The question is at which thickness of a film with (10-11) faces the mean nearest-neighbour distance of LiNbO3 (R-3) reaches 1.87 Å, within 0.01 Å. I answered it with PBE calculations in the unnamed plane-wave code. Runs are restricted to the following settings: 4.3, 8.7, 13 and 17.3 Å.

I started at 17.3 Å, which gives 1.92 Å. The first result, taken at the outermost setting, exceeded the target. The search can only move one way from there, so 8.7 Å followed, giving 1.89 Å. The direction was right, but the step was too small. Going further to 4.3 Å gives 1.86 Å. That meets the target within the tolerance, and the search ends there.

The runs from the description above, listed in the order they were done:

```
thickness (Å)	mean nearest-neighbour distance (Å)
17.3	1.92
8.7	1.89
4.3	1.86
```